# Selecting a crystal from films with (111) faces by its surface energy

Using PBE in VASP 6.6.1, I calculate the surface energy of 15 films with (111) faces one at a time until one reaches 0.639 J/m² within 0.070 J/m². From earlier calculations I already have the mean nearest-neighbour distance for every candidate:

```
candidate   crystal structure    film  mean nearest-neighbour distance (Å)
K2S(111)         antifluorite  17.2 Å                               3.2290
PdPt3(111)         Cu3Au type   4.6 Å                               2.7655
MgCd3(111)         Cu3Au type   7.7 Å                               3.1477
AuPt3(111)         Cu3Au type   6.9 Å                               2.8047
CaF2(111)            fluorite  12.7 Å                               2.3810
Au(111)                   fcc  11.8 Å                               2.9368
YIn3(111)          Cu3Au type  10.7 Å                               3.2223
FePd3(111)         Cu3Au type   4.5 Å                               2.5816
Ni3Pt(111)         Cu3Au type   8.4 Å                               2.5426
Mo(111)                   bcc   6.4 Å                               2.6214
HfRh3(111)         Cu3Au type   4.5 Å                               2.6465
CoSi2(111)           fluorite   9.3 Å                               2.3075
MnPt3(111)         Cu3Au type   6.8 Å                               2.7497
Ag3Pd(111)         Cu3Au type  11.8 Å                               2.8618
PtSn2(111)           fluorite   7.6 Å                               2.8089
```

The choice follows what earlier results show for films with (111) faces, namely that the surface energy tends to fall as the mean nearest-neighbour distance rises.

My first run is for MgCd3(111), and the result is 0.434 J/m². The result is below the target. Next is Ag3Pd(111), with a smaller mean nearest-neighbour distance of 2.8618 Å, which gives 0.824 J/m². The straight line through the last two results crosses the target at a mean nearest-neighbour distance near 2.9974 Å. The nearest candidate still open is Au(111), with 2.9368 Å, and its result is 0.675 J/m². With this crystal the search is complete after three runs.